## Determination of the strain along [100] under uniaxial stress at which Sr3TiRu2O9 (Cmmm) reaches a specified volume per atom

At which strain along [100] under uniaxial stress does the volume per atom of Sr3TiRu2O9 (Cmmm) come to 12.425 Å³, to within 0.007 Å³? Calculations with PBE in VASP are used to answer this. Calculations are available only at the following settings: 0, +0.75, +1.5 and +2.25 %.

The first run, at 0 %, gives 12.375 Å³. So far the result is too low. It is known that stretching a crystal usually gives it more volume. The search therefore moves to +0.75 %, which yields 12.411 Å³. Although the last step brought the value closer to the target, it was insufficient, and a run at +1.5 %, further along, follows. It yields 12.448 Å³. The search ends without a setting that satisfies the tolerance. The results for +0.75 % and +1.5 %, which are adjacent among the available settings, bracket the target of 12.425 Å³, yet both fall outside the tolerance. The nearest result is 12.411 Å³, at +0.75 %. A straight line between the two points meets the target at approximately +1.03 %.